I used revPBE in GPAW to find which of 12 films with (100) faces reaches an ionisation energy of 7.644 eV. The tolerance was 0.100 eV, and each run covered one candidate. I took structures that had already been relaxed with PBE. The band gap of every candidate is already known from earlier calculations. I have listed them below.

\begin{tabular}{lrrr}
\hline
candidate & crystal structure & film & band gap (eV) \\
\hline
AlGa2P2N(100) & Imm2 & 3.6 Å & 1.19 \\
MgSiN2(100) & Pna2\_1 & 13.3 Å & 2.26 \\
TiO2(100) & Pbcn & 6.9 Å & 2.56 \\
Ta2O5(100) & Pmmn & 9.7 Å & 2.09 \\
SiGeO4(100) & P-42\_1m & 8.7 Å & 2.84 \\
Al2O3(100) & C2/m & 11.6 Å & 4.38 \\
ZrO2(100) & P4\_2/nmc & 7.2 Å & 3.56 \\
AlGa4P5(100) & Imm2 & 5.8 Å & 0.58 \\
MgSiO3(100) & C2/m & 18.8 Å & 4.51 \\
Hg5Te3Se2(100) & C2 & 15.4 Å & 0.50 \\
Mg3ZnO4(100) & I4/mmm & 10.7 Å & 2.35 \\
Si4GeSn(100) & Imm2 & 8.1 Å, H-capped & 0.98 \\
\hline
\end{tabular}

Earlier results for films with (100) faces show that those with a larger band gap mostly have a higher ionisation energy. I used that to choose among the candidates.

Al2O3(100) came first. Its ionisation energy is 6.806 eV. This falls short. MgSiO3(100) has a larger band gap, 4.51 eV, so I tried it next. It gives 7.578 eV. That settles it, after two runs in total.